We look for the biaxial strain in the (001) plane that gives CaCdCo4O8 (F-43m) an in-plane stress of −1.5 GPa, within 0.2 GPa. Each run is a PBE calculation in Quantum ESPRESSO. You can run the calculation at -2, -1, +1 and +2 %, but at no other setting.

First we calculate at −2 %. This gives −2.2 GPa. The current value is too low. Because more stretching needs more tensile stress, the next setting is +1 %. This run gives 1.2 GPa. From the last two runs, a straight line points to about −1.4 %. We use −1 %, the nearest available setting. The result is −1.0 GPa. We stop here. The target of −1.5 GPa lies between the values from −2 % and −1 %, and no setting lies between them. Both values are outside the tolerance. −1 % comes closest with −1.0 GPa. Interpolation gives an estimate of about −1.4 %.